### The share of Mg replaced by Zn at which MgTe (zinc blende) reaches a set lattice parameter a

The lattice parameter a of MgTe (zinc blende) depends on the share of Mg replaced by Zn. The aim is a value of 6.4365 Å, within 0.0200 Å. The runs use PBE in VASP 6.6.1. Calculations are available only at 0, 25, 50, 75 and 100 %.

The starting point is 100 %. There the value is 6.1796 Å. The first run used an extreme setting. Its value was too low. Only settings on one side remain. The next run uses 75 %. It gives 6.2649 Å.

A straight line through the last two runs reaches the target at about 25 %. The nearest available setting is 25 %. It gives 6.4284 Å. This value is close enough to the target. The search is complete.